# Finding the biaxial strain in the (001) plane that gives CrW3C2N2 (Fmm2) the mean nearest-neighbour distance we want

Here we're looking for the biaxial strain in the (001) plane that gives CrW3C2N2 (Fmm2) a mean nearest-neighbour distance of 2.0986 Å, within 0.0030 Å. The calculations are done with PBEsol in the unnamed code. The runs are limited to -2.4, -1.2, 0, +1.2 and +2.4 %, with nothing in between.

The first run, at 0 %, gives 2.1333 Å. The value so far is too high, and we know that stretching a crystal usually moves its atoms apart. That points us to -1.2 %, which gives 2.1163 Å. If you draw a straight line through the last two points, it reaches the target near -2.4 %. So we go to -2.4 %, the closest available, and get 2.0995 Å. So we're within the tolerance, and that ends the search.